Searching among crystals of three elements for a given formation energy

We search 10 crystals of three elements for a formation energy of -2.214 eV/atom, within 0.100 eV/atom, calculating one candidate at a time with PBEsol in GPAW.

The table below gives the mean atomic mass of each candidate, which is already known.

```
candidate  structure  mean atomic mass (u)
InAgSn2        P-3m1                115.03
Mg3CdF8         Pmmm                 28.11
LiCuS2          Pnnm                 33.65
Zn4SeS3         Pmm2                 54.58
Pt2SiGe       Pmn2_1                122.72
SrCaF4        P4/mmm                 33.95
Mo3P2C           R32                 60.30
MgMnO3           R-3                 25.45
ZrAgSi2       P4/nmm                 63.82
Nb2CuRu       I4/mmm                 87.61
```

Earlier results for crystals of three elements show that those with a higher mean atomic mass mostly have a higher formation energy, and we use this to guide the choice of the next candidate.

The search starts with LiCuS2, for which the result is -0.566 eV/atom.

The result is too high, so we pick MgMnO3, which has a lower mean atomic mass of 25.45 u. Its calculation gives -2.163 eV/atom.

We have therefore found the crystal in question and can stop here.